## Identifying a crystal with a set mean nearest-neighbour distance among crystals of space group P4mm

Using Quantum ESPRESSO with rev-vdW-DF2, mean nearest-neighbour distance is calculated candidate by candidate to find which of 14 crystals of space group P4mm reaches 2.475 Å within 0.030 Å. The table below lists the known mean atomic mass of every candidate.

```
candidate  mean atomic mass (u)
CdSn5O6                      67
MgCuS2                       38
ZnSnTe2                     110
MgCuO2                       30
ZnCu2SnO4                    47
ZnSn2O3                      58
GeSnSe2                      87
MgSn5O6                      59
InAuO2                       86
CdPbO2                       88
LiAsO2                       28
SnPbSe2                     121
PbTiO3                       61
W4PI                        149
```

Among crystals of space group P4mm, a higher mean atomic mass has mostly gone with a larger mean nearest-neighbour distance in earlier results. The choice of candidates follows this trend.

Starting with InAuO2 yields 2.207 Å. Next is SnPbSe2, whose mean atomic mass of 121 u is higher. Its result is 2.918 Å. Since the value is too high, GeSnSe2 is tried next, having a lower mean atomic mass of 87 u. It yields 2.744 Å. Combining the completed calculations with the search criterion places the mean atomic mass of the sought crystal between 86 u and 87 u. None of the untested candidates lies within this window. Among the crystals computed so far, InAuO2 came closest, with 2.207 Å.